Which biaxial strain in the (0001) plane brings GaSe (P6_3mc) to the desired strain normal to the plane

For GaSe (P6_3mc), the aim was to find the biaxial strain in the (0001) plane at which the strain normal to the plane reaches 0.62 %, to within 0.10 %. The calculations were made with PBE+D3(BJ) in the unnamed plane-wave code. Only the settings -2.4, -1.2, +1.2 and +2.4 % can be run, and no values in between.

The calculation at +2.4 %, the first of the series, gave -1.41 %. With the result too low, I relied on the fact that a crystal that is stretched in a plane usually gets thinner across it. That points towards +1.2 %, which gave -0.70 %. The last two runs, joined by a straight line, suggest about -1.0 %. At -1.2 %, the nearest setting available, the result was 0.67 %. As this is within the tolerance, no further runs were needed. The search took three runs in total.